**Share of Zn replaced by Al required for a given distance to the site's neighbours in ZnTe (zinc blende)**

Target: distance to the site's neighbours of ZnTe (zinc blende) equal to 2.676 Å, within 0.003 Å. The share of Zn replaced by Al needed is found from PBE calculations in the unnamed code. Only the settings 0, 3.7, 6.25 and 12.5 % are available for calculation.

The first run is made at 12.5 %. Result: 2.729 Å. With the first value too high and the first setting already at the edge of the range, all remaining candidates lie on one side. The run at 3.7 % followed, giving 2.688 Å.

By a straight line through the two latest results, the target lies at about 1.1 %. The run at 0 %, nearest to it, gives 2.676 Å. This is within the tolerance, and the search ends.